# Zr2Nb2N3 (I4/mmm): setting the mean nearest-neighbour distance by changing the strain along [110] under uniaxial stress

This search looks for the strain along [110] under uniaxial stress at which the mean nearest-neighbour distance of Zr2Nb2N3 (I4/mmm) comes to 2.195 Å, within 0.001 Å. Each run uses PET-OMat-S in UPET. Only the values 0, +1.2, +2.4 and +3.6 % can be sampled in the calculations.

At +2.4 %, the first run gives 2.191 Å. Too low so far. To find the direction, a second run is made at +3.6 %, giving 2.187 Å. The last two runs, joined by a straight line, point to about +1.2 %. At +1.2 %, the nearest available setting, the result is 2.195 Å. This value is close enough to the target. The search is complete after three runs.